Which of 15 crystals of three elements has a bulk modulus of 38.33 GPa within 7.00 GPa? Candidates are calculated one at a time with r2SCAN in the unnamed code.

Known volumes per atom of the candidates, from earlier calculations, are as follows.

```
candidate  structure  volume per atom (Å³)
CuAu2Sn3        R-3c                 21.62
Hf3TiO8         Immm                 12.02
Y4Bi3Sb        Pm-3m                 31.14
Ti3SnC         Pm-3m                 15.13
VMoC           I-4m2                 11.82
Mg3InC         Pm-3m                 17.81
ThSbS         P4/nmm                 25.23
TiTaGe2         R-3m                 17.55
NiPtSi2       Pmn2_1                 13.59
Mg2TeSe          R3m                 29.89
W2MoO9          Cmmm                 14.91
ThAl8Cu4      I4/mmm                 15.43
VNi4Mo          Pmmm                 11.58
KTiS2          P-3m1                 20.71
Sc3CoCu2       P-3m1                 16.23
```

The choice of candidate follows a trend seen in earlier results for crystals of three elements. There, a larger volume per atom mostly comes with a lower bulk modulus.

Starting with Mg3InC, the calculated bulk modulus is 67.12 GPa.

To bring the value down, a crystal with a larger volume per atom is taken: KTiS2, at 20.71 Å³. Its result is 61.22 GPa.

Since the value exceeds the target, CuAu2Sn3 is chosen next for its larger volume per atom of 21.62 Å³. Result: 87.29 GPa.

The rule of thumb fails for CuAu2Sn3, whose result moved away from the target. The volume per atom is not the sole influence. Further candidates follow. Since the value exceeds the target, ThSbS is chosen next for its larger volume per atom of 25.23 Å³. Result: 88.90 GPa.

The value for ThSbS is further from the target than before, which the rule of thumb does not predict. Other factors besides the volume per atom apply, and the search proceeds. To bring the value down, a crystal with a larger volume per atom is taken: Mg2TeSe, at 29.89 Å³. Its result is 42.30 GPa.

This crystal satisfies the requirement, so no further candidates are checked. Total: five runs.